The question is which of 8 elemental crystals reaches a maximum atomic spin moment of 1.9 μB, within 0.1 μB. I compute the candidates one by one with r2SCAN+rVV10 in VASP 6.6.1. The volume per atom of each candidate is known from earlier calculations and is listed below.

```
candidate,volume per atom (Å³)
Co (hcp),10.5
Fe (bcc),11.6
Ni (I4/mmm),10.5
Co (fcc),10.7
Fe (I4/mmm),11.2
Ni (bcc),10.5
Co (P6_3/mmc),10.6
Ir (bcc),14.8
```

I chose candidates with this in mind: among elemental crystals, earlier results show that the maximum atomic spin moment is mostly larger where the volume per atom is larger.

Fe (bcc) comes first, and its maximum atomic spin moment is 2.7 μB. Too high, so next comes Co (hcp) with a smaller volume per atom of 10.5 Å³, giving 1.7 μB. The last two results, joined by a straight line, suggest a volume per atom of about 10.7 Å³. I take Co (fcc) (10.7 Å³) as the nearest candidate left and get 1.9 μB. With this result, the search is complete. This is the crystal I was after.